**Search among crystals that contain sulfur for a target maximum zone-centre phonon frequency without LO shift**

The task is to find which of 13 crystals that contain sulfur has a maximum zone-centre phonon frequency without LO shift of 314.4 cm⁻¹, within 6.0 cm⁻¹. The maximum zone-centre phonon frequency without LO shift is calculated for one candidate at a time with revPBE in SIESTA 5.4.2.

Values of volume per atom for each candidate, from earlier calculations, are listed below.

```
candidate  structure  volume per atom (Å³)
ZrZnCu2S4        I-4                  21.2
CaCdSeS         Pmm2                  31.7
Hf2SN2      P6_3/mmc                  14.6
Mg2SeS        Pmn2_1                  26.2
MgCdSeS         Pmm2                  27.5
CdSnSeS         Pmm2                  33.6
TlBiS2          R-3m                  29.1
Cu2ZnSnS4        I-4                  21.4
ZnHgS2          P3m1                  24.7
MgZnS2          P3m1                  22.8
Pb2SeS          P3m1                  30.4
CdHgSeS          R3m                  28.4
KBiS2           R-3m                  29.1
```

In earlier results for crystals that contain sulfur, volume per atom and maximum zone-centre phonon frequency without LO shift mostly change in opposite directions. Candidates are chosen accordingly.

For ZnHgS2, the first candidate, the calculated maximum zone-centre phonon frequency without LO shift is 297.0 cm⁻¹.

Below target. Next is Cu2ZnSnS4, with a smaller volume per atom (21.4 Å³). Result: 315.0 cm⁻¹.

The crystal therefore matches the target, and no further candidates are needed.